## The density of crystals that contain niobium and a search for a set value

We search 9 crystals that contain niobium for a density of 5.3 g/cm³, allowing 0.2 g/cm³. One candidate at a time is calculated with PET-OMat-S in UPET.

Known values of the mean atomic mass for the candidates are listed here.

| candidate | mean atomic mass (u) |
|---|---|
| ZrNb3Si4 (Pmmm) | 60 |
| Ta2NbVS8 (Pmmm) | 64 |
| TaNb4W2Mo3 (Amm2) | 121 |
| Ta3Nb3PN5 (C2) | 77 |
| YNbO4 (C2/c) | 41 |
| HfNb3N4 (C2/c) | 64 |
| Ta2Nb2WGe5 (R-3m) | 109 |
| NbSn2 (Fddd) | 110 |
| Hf2TaNbGe4 (Pmmm) | 115 |

For crystals that contain niobium, earlier results link mean atomic mass and density: where the mean atomic mass is higher, the density is mostly higher. This trend guides the choice.

Starting with Ta2Nb2WGe5, the density comes out as 10.0 g/cm³.

Too high, so we move to a lower mean atomic mass. For ZrNb3Si4, with 60 u, the result is 6.0 g/cm³.

The result is too high. With a lower mean atomic mass of 41 u, YNbO4 is next and gives 5.4 g/cm³.

This crystal is the one sought, and the search ends.